# Finding the biaxial strain in the (100) plane at which SnO2 (rutile) attains a target volume per atom

To find the biaxial strain in the (100) plane that gives SnO2 (rutile) a volume per atom of 12.13 Å³ within 0.01 Å³, I ran a series of PBEsol calculations with VASP. I could run the calculations only at the following settings: -1, 0, +1 and +2 %.

I began at 0 %, which gave 12.21 Å³. It is known that stretching a crystal usually gives it more volume. Because the current value was too high, this pointed to -1 % as the next setting, and the run there gave 12.13 Å³. Since this value lies within the tolerance, no further runs were needed, and the search took two runs in total.